The target is a transverse strain of 0.257 % ± 0.050 % for W4Se5S3 (Cm). The strain along [010] under uniaxial stress is varied and each setting is evaluated with PBE+D3(BJ) in VASP. Calculations are available only at the following settings: -3, -1.5, +1.5 and +3 %.

The first setting, +3 %, yields −0.530 %. It is known that a crystal that is stretched in one direction usually shrinks across it. As the value so far is too low, the search moves to +1.5 %, which gives −0.258 %. A straight line through the last two runs reaches the target at about −1.3 %. The nearest available setting, −1.5 %, gives 0.245 %. This agrees with the target within the tolerance. The search ends after three runs.